Using r2SCAN+rVV10 in VASP 6.6.1, we search 15 crystals that contain arsenic for one with a density of 4.0 g/cm³, allowing a deviation of 0.2 g/cm³. Candidates are calculated one at a time. Here are the candidates with their mean atomic mass, which is known in advance.

| candidate | structure | mean atomic mass (u) |
|---|---|---|
| SbAs | P4/mmm | 98.3 |
| As2Te2Se | R-3m | 96.8 |
| Ga3AsSeS2 | Cm | 61.0 |
| B6AsN5 | R32 | 17.5 |
| In2AsP | Pmn2_1 | 83.9 |
| HgAs2O6 | P-31m | 49.6 |
| B3AsN2 | R32 | 22.6 |
| Sb3AsSeS2 | Cm | 83.3 |
| Zr2As2S | P-3m1 | 72.9 |
| MoAsBr | R3m | 83.6 |
| GaAlAs2 | P4/mmm | 61.6 |
| SrRu2As2 | I4/mmm | 87.9 |
| Ga4As3P | Pc | 66.8 |
| AlBAsN | R3m | 31.7 |
| Al2GaAs2P | P3m1 | 50.8 |

The choice of candidate is guided by earlier results for crystals that contain arsenic, in which a higher mean atomic mass mostly came with a higher density.

The first candidate is B3AsN2, with a density of 2.8 g/cm³. The value falls short of the target, so we go to a higher mean atomic mass. For HgAs2O6 (mean atomic mass 49.6 u), the result is 7.2 g/cm³. From a linear estimate, a mean atomic mass of about 30.0 u should hit the target. Of the remaining crystals, AlBAsN is closest at 31.7 u, and its result is 4.1 g/cm³. That is close enough to 4.0 g/cm³, and the search among the crystals is complete.